## Finding the share of V replaced by Cr that gives TaVC2 (P-6) a target lattice parameter c

At which share of V replaced by Cr does the lattice parameter c of TaVC2 (P-6) reach 5.69 Å, within 0.01 Å? You answer this with PET-OMat-S calculations in UPET. Only the settings 0, 33.3, 66.7 and 100 % are available for runs.

The search begins at 33.3 %, which gives 5.73 Å. This lies too high. To learn which way the value moves, a second run at 0 % follows, giving 5.76 Å. Drawing a straight line through the last two results puts the target near 78 %. The run at 66.7 %, the nearest setting, gives 5.69 Å. With this result the search is complete.